Among 13 crystals of four elements, we look for a minimum direct gap of 3.2 eV, within 0.1 eV. The minimum direct gap of each candidate is calculated in turn, with PBEsol in GPAW 26.7.0.

Before starting, it helps to look at what is already known. The mean nearest-neighbour distance of each candidate has been calculated before and is given below.

\begin{tabular}{lrr}
\hline
candidate & structure & mean nearest-neighbour distance (Å) \\
\hline
K2CuBiI6 & Fm-3m & 3.07 \\
MgGeSeS & R3m & 2.67 \\
AlGa2As2P & P3m1 & 2.41 \\
Mg3Zn2Hg3Se8 & Cmm2 & 2.51 \\
Sn4TeSe4S3 & P3m1 & 2.66 \\
Y2ScAlO6 & P-6m2 & 2.01 \\
TaNbCu6Se8 & P-42m & 2.43 \\
LiLu4AlSe8 & F-43m & 2.54 \\
Cs2SnPbF6 & P4/mmm & 2.55 \\
Zn4SiGeO8 & P3m1 & 1.82 \\
LaCd2SbO6 & R-3 & 2.08 \\
BaSrP2O6 & Cm & 1.78 \\
YScSi2O7 & C2 & 1.74 \\
\hline
\end{tabular}

We can use what is known about crystals of four elements. In earlier results, those with a larger mean nearest-neighbour distance mostly had a smaller minimum direct gap, and we choose the next candidate accordingly.

The first candidate is Cs2SnPbF6, and its minimum direct gap comes out as 1.7 eV. The result is below the target, so the next candidate should have a smaller mean nearest-neighbour distance. We take LaCd2SbO6, whose mean nearest-neighbour distance is 2.08 Å, and get 2.0 eV. Since we are below the target, we move to a smaller mean nearest-neighbour distance. The candidate is YScSi2O7 (1.74 Å), and it gives 4.9 eV. Drawing a straight line through the two latest results, we expect the target at a mean nearest-neighbour distance of about 1.94 Å. We take Y2ScAlO6, at 2.01 Å, and obtain 3.1 eV. So this crystal fits the target within the tolerance, and we stop here.